Which pressure gives FeNiAuPt (Pmmm) a density of 15.11 g/cm³? A deviation of up to 0.06 g/cm³ is accepted. The density is calculated with PET-OMat-S in UPET. Runs are possible only at 0, 2, 4 and 8 GPa.

The first setting tried is 0 GPa. It yields 14.79 g/cm³. The value so far is too low. Since pressure raises the density, the next setting is 2 GPa. It gives 14.95 g/cm³.

The linear estimate from the last two runs is about 4.0 GPa. We take 4 GPa, the nearest available, and obtain 15.12 g/cm³. At 4 GPa we have 15.12 g/cm³, close enough to 15.11 g/cm³. The search ends after three runs.